Matching a target bulk modulus among crystals that contain aluminium

Among 10 crystals that contain aluminium, one with a bulk modulus of 224 GPa, within 7 GPa, was sought. Candidates were calculated one after another with PBEsol, using the unnamed plane-wave code. Values of formation energy from earlier calculations were available for all candidates and are given below.

```
candidate      structure  formation energy (eV/atom)
AlInPt6           P4/mmm                     −0.5397
Li3Al2GaO6            Cm                     −2.2943
AlGaInSb3             Cm                     −0.0977
Al4SbAs3           Pm-3m                     −0.1164
TiNbAl12W2          Pmmm                     −0.2825
Al4CuW            I4/mmm                     −0.1076
AlIn2AsP2             Cm                     −0.3065
AlCuPt2           I4/mmm                     −0.7149
AlInSbAs            P3m1                     −0.1724
Al2Co       antifluorite                     −0.2789
```

The search was guided by a trend seen earlier for crystals that contain aluminium: where the formation energy was higher, the bulk modulus was mostly lower. The first candidate was AlIn2AsP2, whose bulk modulus came out as 69 GPa. Too low. The search moved to a lower formation energy and chose AlCuPt2, at −0.7149 eV/atom, which gave 221 GPa. As this crystal met the target of 224 GPa, it was taken as the result of the search.